Search among crystals of space group R3m that contain carbon for a specified elastic constant C44

This section describes a search among 11 crystals of space group R3m that contain carbon for an elastic constant C44 of 50.6 GPa (tolerance 6.0 GPa). Candidates were calculated sequentially with PET-MAD-S 1.6 in UPET 0.3.1.

Earlier calculations provide the formation energy for every candidate. These values are collected in the following table.

```
candidate   formation energy (eV/atom)
Si6SnC                          0.2716
TiNb4C2N3                      -1.1060
Si4Ge2SnC3                      0.3116
HfNb4C2N3                      -1.1295
NbAuGeC                         0.2144
TiNb3WC5                       -0.5996
ZrTa4W3C8                      -0.4122
ZrNb4C2N3                      -1.1145
Zr4HfCN4                       -1.8167
Ti2V2WC5                       -0.6407
Si4Ge3SnC8                      0.1167
```

The choice of the next candidate draws on earlier results for crystals of space group R3m that contain carbon, in which a higher formation energy was mostly accompanied by a lower elastic constant C44.

Starting with ZrNb4C2N3, the calculated elastic constant C44 is 156.9 GPa. As the result exceeds the target, we turned to Si4Ge3SnC8, whose formation energy is higher (0.1167 eV/atom). The calculated value is 136.8 GPa. Since the result is too high, a candidate with a higher formation energy was selected, namely Si4Ge2SnC3 (0.3116 eV/atom), which gives 45.5 GPa. This is the crystal sought, identified after three runs.